Which share of Na replaced by Li brings the mean nearest-neighbour distance of Na2O (antifluorite) to 2.33 Å? We accept anything within 0.02 Å. To find out, we run PBEsol in Quantum ESPRESSO 7.5. There are runs at 0, 25, 50, 87.5 and 100 %. Those are the only settings we can use.

At 0 %, the first run gives 2.40 Å. With the extreme setting yielding an excessive value in the first run, the remaining candidates all lie on a single side. The subsequent calculation at 50 % returns 2.24 Å. A linear estimate from the last two points puts the target near 22 %. We run at 25 %, the closest available setting. That gives 2.33 Å. This meets the target 2.33 Å within the tolerance. No more runs are needed.